The share of Sb replaced by Bi at which the density of states near the Fermi level of V3Sb2 (R-3m) reaches 0.806 states/eV per atom, within 0.007 states/eV per atom, is determined from PBEsol calculations performed with GPAW 26.7.0. No settings other than 0, 25, 50, 75 and 100 % were available for the calculations.

The search is started at 100 %, where 0.955 states/eV per atom is obtained. The value from the first run at an extreme setting was found to be too high, which left settings on one side only. 50 % was taken next and gave 0.935 states/eV per atom. The direction is confirmed but the distance is too short, so the next run is placed at 25 %. It results in 0.869 states/eV per atom. Linear estimation based on the last two runs gives a setting of about 1 %. The run at 0 %, the closest available, results in 0.809 states/eV per atom. The tolerance is therefore satisfied, and the search was completed after four runs.